## Searching crystals of space group P3m1 that contain tellurium for a target minimum direct gap

Which of 13 crystals of space group P3m1 that contain tellurium has a minimum direct gap of 0.6 eV, within 0.1 eV? We calculated the minimum direct gap for one candidate at a time with LDA (VWN) in FLEUR MaX-R8.1. All structures were relaxed with rev-vdW-DF2 before these calculations. Known values of the mean atomic mass for the candidates are as follows.

| candidate | mean atomic mass (u) |
|---|---|
| WMoTeSe3 | 107.38 |
| Mo2TeSeS2 | 77.10 |
| WMo3Te6Se2 | 116.27 |
| GeBiSb3Te7 | 128.34 |
| YGe2SbTe5 | 110.44 |
| Y2GeSb2Te7 | 115.60 |
| WMoTe2Se2 | 115.49 |
| ScGe2SbTe5 | 105.55 |
| Mo2Te3Se | 108.95 |
| GeBi2Sb2Te7 | 135.61 |
| Zn2GeTe3 | 97.70 |
| W2TeSe3 | 122.03 |
| WMoTe2SeS | 107.67 |

For crystals of space group P3m1 that contain tellurium, earlier results show that a higher mean atomic mass mostly goes with a smaller minimum direct gap. The choice of candidate follows this. For Mo2Te3Se, the first candidate, the minimum direct gap is 0.8 eV. The value is too high, so the next candidate, Y2GeSb2Te7, has a higher mean atomic mass (115.60 u). It yields 0.6 eV. This is the crystal sought, so the search ends here.